Calculations with PET-OMAD-S in UPET 0.3.1 are made for one candidate after another, to find which of 11 crystals that contain calcium has a shear modulus of 13.2 GPa within 1.0 GPa. From earlier calculations, the candidates have the following values of volume per atom.

```json
[
  {"candidate": "CaLaCu4Ge4", "structure": "C2/m", "volume per atom (Å³)": 17.25},
  {"candidate": "CaAs3", "structure": "C2/m", "volume per atom (Å³)": 22.24},
  {"candidate": "CaAl2Te4", "structure": "P-42m", "volume per atom (Å³)": 35.72},
  {"candidate": "SrCa7", "structure": "P-6m2", "volume per atom (Å³)": 41.89},
  {"candidate": "CaTe", "structure": "rock salt", "volume per atom (Å³)": 31.13},
  {"candidate": "Cs2Ca2BrCl5", "structure": "Cmmm", "volume per atom (Å³)": 31.48},
  {"candidate": "Sr2CaSe3", "structure": "P-3m1", "volume per atom (Å³)": 28.21},
  {"candidate": "CaPb3S4", "structure": "Pm-3m", "volume per atom (Å³)": 25.02},
  {"candidate": "CaH2", "structure": "fluorite", "volume per atom (Å³)": 12.74},
  {"candidate": "Ca2MgCd3Sb4", "structure": "Cm", "volume per atom (Å³)": 27.75},
  {"candidate": "Ca2AlSb", "structure": "Amm2", "volume per atom (Å³)": 27.67}
]
```

The choice is guided by earlier results for crystals that contain calcium: in these, a larger volume per atom mostly accompanies a lower shear modulus. First, Sr2CaSe3 is calculated, giving 28.5 GPa. This is too high, so a crystal with a larger volume per atom is taken next: SrCa7, whose volume per atom is 41.89 Å³. It gives 7.8 GPa. A linear estimate places the target at a volume per atom of about 38.32 Å³. Among the remaining candidates, CaAl2Te4 is nearest with 35.72 Å³, and its result is 5.2 GPa. Against the rule of thumb, CaAl2Te4 lies further from the target. Other factors besides the volume per atom evidently play a part, and the search goes on. Since the result is too low, CaTe is chosen next for its smaller volume per atom of 31.13 Å³. The result is 25.6 GPa. From a straight line through the last two points, a volume per atom of about 33.92 Å³ is expected to meet the target. Cs2Ca2BrCl5 comes closest at 31.48 Å³ and gives 13.9 GPa. This crystal fulfils the requirement. No further candidates are examined.